I search for the biaxial strain in its plane that gives CrGeTe3 (single layer) an ionisation energy of 5.196 eV (tolerance 0.020 eV), calculating with PBE in GPAW. Runs are possible at 0, +1, +2 and +4 % only, so I have to work with those points.

Run 1, at 0 %, gives 4.962 eV. With the first run at an end of the range and its value too low, only settings on one side remain. I tried +1 % and got 5.082 eV.

From a straight line through the last two runs the target should lie at about +1.9 %. At +2 %, the closest I can use, I get 5.194 eV. This is close enough to 5.196 eV, and the search ends.